Strain normal to the plane of WMoSi2Ge2 (C2/m) as a function of biaxial strain in the (010) plane

For WMoSi2Ge2 (C2/m), the strain normal to the plane is to be brought to 0.963 % within 0.090 % by choosing the biaxial strain in the (010) plane. Runs use PET-OMAD-S in UPET 0.3.1. The choice is restricted to -1.5, -0.75, +0.75 and +1.5 %.

A first run is made at +1.5 %. It gives −0.880 %.

The value so far is too low. Since a crystal that is stretched in a plane usually gets thinner across it, the next setting is +0.75 %, on the side this points to. It gives −0.448 %.

A straight line through the last two runs reaches the target at about −1.70 %. The nearest available setting, −1.5 %, gives 0.914 %.

The run at −1.5 % gives 0.914 %, which meets the target of 0.963 %.